Matching a target volume per atom in CsCu2Br3 (Cmcm) by varying the strain along [010] under uniaxial stress

We want to find the strain along [010] under uniaxial stress at which CsCu2Br3 (Cmcm) has a volume per atom of 28.22 Å³, allowing a tolerance of 0.01 Å³. The calculations use PBEsol in GPAW 26.7.0. Only the settings -1, -0.5, 0, +0.5 and +1 % were available for the runs.

We begin at 0 %, which yields 28.08 Å³.

With the value too low, the choice of the next setting follows from the fact that stretching a crystal usually gives it more volume. Accordingly, +0.5 % is tried next, and it yields 28.15 Å³.

From a straight line through the latest two values, the target falls at roughly +1.00 %. Running the nearest setting, +1 %, gives 28.22 Å³.

Since this matches the target of 28.22 Å³ within the tolerance, no further runs are needed.